# Selecting from crystals that contain sulfur by electronic permittivity

Among 12 crystals that contain sulfur, a crystal with an electronic permittivity of 3.773, within 0.100, is sought. Candidates are calculated one after another with r2SCAN+D3(BJ)-ATM, using the unnamed code.

For each candidate, the band gap has already been calculated. The values are as follows.

| candidate | structure | band gap (eV) |
|---|---|---|
| MgS | rock salt | 3.50 |
| NbCu3Se2S2 | Cmm2 | 1.61 |
| HfS2 | CdI2 type | 1.39 |
| GeSn3S8 | I-42m | 1.35 |
| WS2 | P6_3/mmc | 1.17 |
| MgZn3S4 | P3m1 | 2.93 |
| NaLuSeS | I4_1md | 2.27 |
| Y2CdS4 | spinel | 1.57 |
| AlS | P6_3mc | 1.78 |
| Zn3CdS4 | P-43m | 2.34 |
| K2S3 | Cmc2_1 | 1.59 |
| MgS | P6_3mc | 4.21 |

In earlier results for crystals that contain sulfur, the band gaps and electronic permittivities mostly move in opposite directions: a larger band gap goes with a lower electronic permittivity. The search draws on this.

For AlS, the first candidate, the result is 5.319. The result lies above the target. Moving to a larger band gap, the next candidate is NaLuSeS (2.27 eV), which gives 5.611. The result for NaLuSeS moved away from the target, contrary to the rule of thumb, which shows that the band gap is not the only factor. The search continues. As the value is too high, a candidate with a larger band gap is selected, namely MgZn3S4, with 2.93 eV. Its result is 4.969. A linear estimate through the last two points indicates a band gap of about 4.16 eV for the target. The remaining candidate nearest to this is MgS (P6_3mc), at 4.21 eV, which gives 3.764. This result, 3.764 for MgS (P6_3mc), satisfies the target, and the search concludes.